This search looks for the share of Se replaced by Te that gives GaIn3Se4 (single layer) a lattice parameter b of 7.124 Å, within 0.030 Å. Each run is a calculation with r2SCAN in VASP 6.6.1. The calculations could be run only at 0, 25, 50, 75 and 100 %.

At 100 %, the first calculation yields 7.405 Å. Starting at one end of the range gave a value above the target. The search can now only go in one direction. It continues with 75 %. The result there is 7.266 Å. Drawing a straight line through the last two results points to about 49 %. The closest setting we can use is 50 %. It gives 7.125 Å. That does it. The run at 50 % gives 7.125 Å, and the target is reached after three runs.